Among sheets that contain sulfur: a crystal with a specified electron affinity

Calculations with r2SCAN+rVV10 in VASP 6.6.1 are run on one candidate at a time to find which of 13 sheets that contain sulfur has an electron affinity of 3.988 eV, within 0.070 eV. For each candidate, the band gap from earlier calculations is as follows.

| candidate | form | band gap (eV) |
|---|---|---|
| CrPS4 | 2 layers | 1.339 |
| Sc2Ge2S5 | single layer | 1.114 |
| Al2SeS | single layer | 2.328 |
| CrCoS2Br2 | 2 layers | 0.521 |
| HfTiSe2S2 | 2 layers | 0.363 |
| Bi4Sb2Te8S | 2 layers | 0.681 |
| PtSnSe2S2 | 3 layers | 1.183 |
| GaInS2 | 2 layers | 2.033 |
| CoC2S2N2 | single layer | 0.215 |
| MnPS3 | 2 layers | 0.813 |
| SnS2 | 5 layers | 1.826 |
| HfS2 | single layer | 1.645 |
| ZrSnS4 | 5 layers | 0.394 |

For sheets that contain sulfur, earlier data link a larger band gap to a smaller electron affinity in most cases, and this steers the selection.

1. First comes HfS2. Its electron affinity is 5.065 eV.
2. The last result is too high, so a crystal with a larger band gap comes next: Al2SeS, at 2.328 eV. It gives 3.882 eV.
3. A straight line through the last two results puts the target at a band gap of about 2.267 eV. Of those left, GaInS2 comes nearest (2.033 eV) and gives 4.494 eV.

Search closed without a match. On the results so far and the rule guiding the search, the wanted crystal should have a band gap between 2.033 eV and 2.328 eV, but none of the untried candidates falls within that range. The nearest result was that of Al2SeS, at 3.882 eV.